The question is which of 14 crystals that contain silicon has a density of 3.71 g/cm³, within 0.10 g/cm³. The density is calculated with SevenNet-l3i5+D3(BJ) in SevenNet 0.13.0, one candidate at a time.

The mean atomic mass of every candidate is already known and is listed below.

```
candidate,mean atomic mass (u)
Mg3ZnSi2Sn2O12 (P1),31
SiO2 (P3_121),20
HfSiC2 (P3m1),58
SiGeO4 (F222),27
Si3CO8 (R3m),19
Mg4Ti2SiGeO12 (R3),24
SiGe2SnO8 (P-1),35
Si4SnC5 (R3m),29
Si5PbN8 (R-3m),33
Si3Ge2SnN8 (Pm),33
Sr2SiCO6 (R32),31
Si3SnO8 (Pmm2),28
In2SiGeO7 (Cm),40
SiGeO4 (Pmn2_1),27
```

For crystals that contain silicon, earlier calculations indicate that where the mean atomic mass is higher, the density is mostly higher as well. This trend steers the search.

First to be calculated is SiGeO4 (Pmn2_1), which comes out at 5.25 g/cm³. To bring the result down, a crystal with a lower mean atomic mass is needed, and Si3CO8, with a mean atomic mass of 19 u, gives 2.04 g/cm³. By a linear estimate from the last two results, the target corresponds to a mean atomic mass near 23 u. The closest remaining candidate is Mg4Ti2SiGeO12 (24 u), which yields 4.10 g/cm³. A linear estimate through the previous two points places the target at a mean atomic mass near 23 u. Of the untried candidates, SiO2 with 20 u lies closest and comes out at 2.64 g/cm³. After four runs, the closest result remains that of Mg4Ti2SiGeO12, at 4.10 g/cm³. The search rule and the values obtained so far indicate that the wanted crystal has a mean atomic mass between 20 u and 24 u, and as no untried candidate lies in that range, the search ends without a match.